Target: maximum gap near the Fermi level of 0.846 eV, tolerance 0.060 eV, among 9 point defects in crystals that contain silicon. Maximum gap near the Fermi level is computed per candidate, using PBEsol in VASP 6.6.1. Distance to the site's neighbours of the candidates, from earlier calculations:

```
candidate,crystal structure,defect,mean distance to neighbours (Å)
Si2GeSnO8,Pm,12.5% Al,1.910
SnSiO4,P2_1,6.25% F,1.915
YScSi2O7,C2,4.76% N,1.707
SiPbC2,P-4m2,"Sb-doped, cell of 32 atoms",2.148
HfTiSi2C4,P3m1,"Ga-doped, cell of 32 atoms",2.062
Zn2SiGeP4,I-4,"B-doped, cell of 32 atoms",2.016
SiGeO4,Cmmm,"25% N, +2% biaxial strain in the (001) plane",1.876
VCoSi,I-4m2,"25% Ni, −1% biaxial strain in the (001) plane",2.329
HfSiC2,P3m1,"Sb-doped, cell of 32 atoms",2.149
```

Guide for the selection: in earlier results for point defects in crystals that contain silicon, distances to the site's neighbours and maximum gaps near the Fermi level mostly move in opposite directions.

Starting with SnSiO4 with 6.25% F, the maximum gap near the Fermi level comes out as 2.303 eV. The result is above target, so Sb-doped HfSiC2, with a larger distance to the site's neighbours of 2.149 Å, is next. It gives 0.808 eV. Target met. This crystal ends the search after two runs.